Among 10 crystals of three elements, a crystal with a mean nearest-neighbour distance of 2.71 Å ± 0.03 Å is sought. Candidates are calculated one by one with PBEsol in CP2K.

For all candidates the mean atomic mass is available in advance, as listed below.

```
candidate  structure  mean atomic mass (u)
ScNbO2          R-3m                    42
Cd2TeS          P3m1                    96
Zr2InC      P6_3/mmc                    77
GeSb2S4        I-4m2                    63
Hf3TiO8         Immm                    59
HfTaC2        P4/mmm                    96
LiAlO2      P4_12_12                    16
FeCo2Si6       P-3m1                    38
Al3NiRu2       P-3m1                    57
In4CuPd       P4/mmm                   105
```

For crystals of three elements, earlier results indicate that the mean nearest-neighbour distance is mostly larger when the mean atomic mass is higher. This is used to select candidates.

The first candidate is Al3NiRu2. Its mean nearest-neighbour distance comes out as 2.53 Å.

Below target, so the next choice is Zr2InC, with a higher mean atomic mass of 77 u. It yields 2.51 Å.

Contrary to the rule, Zr2InC lies further from the target than the previous candidate, so the mean atomic mass does not determine the result alone. Since the result falls short of the target, the search turns to Cd2TeS, whose mean atomic mass is higher, at 96 u. Its result is 2.61 Å.

The result is too low. In4CuPd, with a higher mean atomic mass of 105 u, follows and gives 2.74 Å.

This is within the tolerance of the target, so this crystal is the one sought.